The search covers 13 crystals of three elements for a density of 7.481 g/cm³ ± 0.400 g/cm³. Each candidate is calculated separately with SevenNet-0 in SevenNet 0.13.0.

The candidates, with their known mean atomic mass:

| candidate | structure | mean atomic mass (u) |
|---|---|---|
| PtRhMo2 | Pmm2 | 122.5 |
| Hf4CN | Cmmm | 123.3 |
| TaNbCo2 | P4/mmm | 97.9 |
| CsGeBr3 | R3m | 89.1 |
| CoNi3Pt8 | Pm-3m | 149.6 |
| TaAlCo2 | P4/mmm | 81.4 |
| CdPdO2 | Pmna | 62.7 |
| Bi2SeO6 | Ccce | 65.9 |
| GaIn2N3 | Cc | 56.9 |
| Na3NbO8 | I-42m | 24.2 |
| Ge2SnO6 | C222 | 40.0 |
| Mn3ZnF8 | P2/m | 31.8 |
| GaAlN2 | P4/mmm | 31.2 |

The choice is guided by earlier results for crystals of three elements: where the mean atomic mass is higher, the density is mostly higher as well.

TaAlCo2 is calculated first and gives 10.394 g/cm³.

The value is too high. GaIn2N3, whose mean atomic mass is lower at 56.9 u, gives 6.516 g/cm³.

From a straight line through the last two points, the target lies at a mean atomic mass of roughly 63.0 u. CdPdO2, with 62.7 u, comes closest and gives 7.121 g/cm³.

With this result inside the tolerance, this crystal is the answer. The search ends.